A screen of films that contain tellurium by minimum direct gap

This part of the data set asks which of 11 films that contain tellurium has a minimum direct gap of 2.40 eV, within 0.08 eV. The minimum direct gap is calculated for one candidate at a time with PBEsol in VASP 6.6.1. Earlier calculations give the mean nearest-neighbour distance for every candidate, as shown in the following table.

```
candidate          crystal structure    film  mean nearest-neighbour distance (Å)
Mg4TeSeS2(11-20)                P3m1   8.4 Å                                2.455
BeCd4Te3Se2(010)                  Cm   6.5 Å                                2.518
CdPbTe2(11-20)                  R-3m   8.8 Å                                2.860
Cd2TeSe(100)                  P4/nmm   4.2 Å                                2.672
Sn2Sb2Te4Se(010)                  Cm   6.1 Å                                2.797
MgZn2CdTe4(010)                   Cm   4.4 Å                                2.609
SnPb2Te2Se(10-10)              P-3m1  11.5 Å                                2.976
MgTe(11-20)                 wurtzite   6.8 Å                                2.739
MgZnCd3Te5(11-20)                R3m   9.0 Å                                2.714
NaInTeSe(100)                   C2/m  12.0 Å                                2.798
BiSbTe2S(010)                     Cm   8.4 Å                                2.698
```

Among films that contain tellurium, earlier results suggest that the minimum direct gap mostly falls as the mean nearest-neighbour distance rises. The search uses this to choose the next candidate.

The first candidate is BeCd4Te3Se2(010), and its minimum direct gap comes out as 1.65 eV. To bring the result up, the search picks a crystal with a smaller mean nearest-neighbour distance: Mg4TeSeS2(11-20) (2.455 Å). It gives 2.45 eV. It matches the target of 2.40 eV, so the search ends here.